Finding the shear strain between [100] and [001] that gives TiSnPb2O6 (Pmm2) a chosen mean nearest-neighbour distance

Aim of this experiment: find the shear strain between [100] and [001] that brings the mean nearest-neighbour distance of TiSnPb2O6 (Pmm2) to 2.0240 Å (tolerance 0.0006 Å). Method: PBEsol, as implemented in CP2K. For this question, only the settings 0, +2.25, +4.5 and +6.75 % are open to us in the runs.

We start at 0 % and obtain 2.0369 Å.

The first run used a setting at one end of the available range, and its result came out too high. Only settings on one side are left to try, so the next run uses +2.25 %. It gives 2.0331 Å.

A straight line through the two latest points gives about +7.6 %. We run the nearest available setting, +6.75 %, and get 2.0242 Å.

The result is within the tolerance, which completes the search. In total we made three runs.

All of the runs discussed so far are gathered below, in the order in which they were made.

```
strain (%)  mean nearest-neighbour distance (Å)
0                                        2.0369
2.25                                     2.0331
6.75                                     2.0242
```